This search goes through 13 crystals of two elements looking for a Debye temperature of 95.1 K, within 20.0 K. We run PET-MAD-S 1.6 in UPET on one candidate at a time. Here is the mean atomic mass of each candidate, which we already know:

```
candidate           mean atomic mass (u)
Al7Ru (Cmmm)                       36.24
CaSe (rock salt)                   59.52
FeTe2 (Pnnm)                      103.68
HgS (zinc blende)                 116.33
NbSi2 (P6_222)                     49.69
HfIr3 (Cu3Au type)                188.79
YN (rock salt)                     51.46
CdTe (wurtzite)                   120.00
PtPb2 (fluorite)                  203.16
InAs (Immm)                        94.87
YPb2 (P6/mmm)                     167.77
MoO3 (ReO3 type)                   35.99
Al3S4 (Fd-3m)                      29.88
```

For crystals of two elements, past results suggest that a lower Debye temperature usually comes with a higher mean atomic mass. We pick candidates with that in mind.

First up is HgS, with a Debye temperature of 142.5 K.

The value is too high, so we went for YPb2, which has a higher mean atomic mass of 167.77 u. It gives 108.6 K.

That matches the target of 95.1 K, so this crystal is our answer and the search is done.